### Tuning the electron affinity of CaV2O6 (C2/m) by thickness of a film with (110) faces

At which thickness of a film with (110) faces does the electron affinity of CaV2O6 (C2/m) reach 4.57 eV, within 0.02 eV? We answered this with calculations using PBE in GPAW 26.7.0. The available runs are restricted to 3.5, 6.9, 10.4 and 13.8 Å, and intermediate settings were not computed.

We started at 13.8 Å, which gives 4.78 eV.

With the first run at an extreme setting giving too high a value, there was only one way to go, and 10.4 Å was run next, giving 4.77 eV.

The last step helped but did not go far enough, so 3.5 Å, further along, came next and gave 4.41 eV.

Between 3.5 Å and 10.4 Å the value passes the target, so 6.9 Å is chosen next. The result is 4.56 eV.

That is close enough to the target, 4.57 eV, and the search stops here after four runs.